**Screening crystals that contain zinc for a chosen volume per atom**

The task: find which of 9 crystals that contain zinc reaches a volume per atom of 12.5 Å³, within 0.8 Å³, calculating one candidate at a time with vdW-DF-C09 in SIESTA.

Each candidate comes with a known mean atomic mass, listed below.

| candidate | structure | mean atomic mass (u) |
|---|---|---|
| Zn2CdTe3 | I-4m2 | 104.3 |
| Zn5CdO6 | P3m1 | 44.6 |
| CsKZnSe2 | P-4m2 | 79.1 |
| SrCaZnWO6 | Pc | 47.3 |
| Zn2SeS | P-4m2 | 60.4 |
| ZnCdTe2 | Cm | 108.2 |
| Zn2HgTe3 | I-4m2 | 119.0 |
| MgZn3Ge2O8 | R-3m | 35.3 |
| Zn2SeS | R3m | 60.4 |

The choice is guided by earlier results for crystals that contain zinc: where the mean atomic mass is higher, the volume per atom is mostly larger as well. Calculated first, Zn2SeS (R3m) gives 20.7 Å³. The value is too high, so MgZn3Ge2O8 is tried next for its lower mean atomic mass of 35.3 u. It gives 10.4 Å³. By a straight line through the last two points, the target lies at a mean atomic mass near 40.4 u. The closest candidate left, Zn5CdO6 at 44.6 u, yields 12.5 Å³. Being close enough to 12.5 Å³, this crystal ends the search.